Question: at which biaxial strain in the (001) plane does the mean nearest-neighbour distance of MnFeCo2Ni4 (Pmm2) reach 2.4292 Å, within 0.0040 Å? Calculations with r2SCAN in VASP answer it. The accessible settings are limited to -4.5, -3, -1.5 and 0 %.

The search starts at -1.5 %, which gives 2.4647 Å. The result so far is too high. As stretching a crystal usually moves its atoms apart, the search moves to -4.5 %, which yields 2.3897 Å. A linear estimate from the last two runs gives about -2.9 %. The next run uses the nearest setting, -3 %, and gives 2.4272 Å. The target 2.4292 Å is met within the tolerance, and the search ends.

The table lists every run, in order of execution.

```
strain (%),mean nearest-neighbour distance (Å)
-1.5,2.4647
-4.5,2.3897
-3,2.4272
```